Matching a target effective hole mass among crystals that contain boron

The question was which of 9 crystals that contain boron had an effective hole mass of 0.405 mₑ, within 0.020 mₑ. The effective hole mass was calculated for one candidate at a time with AM05 in SIESTA.

Values of band gap from earlier calculations were available for all candidates and are given below.

| candidate | band gap (eV) |
|---|---|
| GaBN2 (P3m1) | 3.396 |
| GaBN2 (P-4m2) | 3.062 |
| Al2In3BP6 (Cm) | 0.498 |
| AlBN2 (P3m1) | 4.056 |
| Ga2BN3 (R3) | 2.611 |
| InBN2 (R3m) | 0.888 |
| B4PN3 (P-43m) | 1.476 |
| InBN2 (P3m1) | 0.790 |
| RbZn2BCl2O3 (R32) | 4.200 |

For crystals that contain boron, earlier results indicated that the effective hole mass was mostly larger where the band gap was larger. This rule guided the search. First, GaBN2 (P-4m2) was taken, giving an effective hole mass of 0.552 mₑ. To bring the value down, B4PN3 was calculated next, its band gap being 1.476 eV and thus smaller. The result was 0.409 mₑ. The search ended here, since this was the crystal that had been sought.